# Target Grüneisen parameter of TiB2 (P6/mmm): scan over share of Ti replaced by Al

Calculations with PET-OMAD-S in UPET were run for TiB2 (P6/mmm) to find the share of Ti replaced by Al giving a Grüneisen parameter of 1.842, within 0.030. Runs were limited to 0, 33.3, 66.7 and 100 %, and the answer was sought among these settings only.

Starting at 0 %, the calculation returned 1.361. The first result, obtained at the end of the available range, was too low. Only one direction was left to search, and 33.3 % was tried next. It gave 1.524. From the last two runs, a linear estimate placed the target near 98 %. We used the closest available setting, 100 %, and obtained 2.030. A straight line through the last two runs reached the target at about 75 %. The nearest available setting was 66.7 %, which gave 1.843. This met the requirement, and no further runs were made.

Each run described above appears in the table that follows, in the order in which it was carried out.

| share replaced (%) | Grüneisen parameter at 300 K |
|---|---|
| 0 | 1.361 |
| 33.3 | 1.524 |
| 100 | 2.030 |
| 66.7 | 1.843 |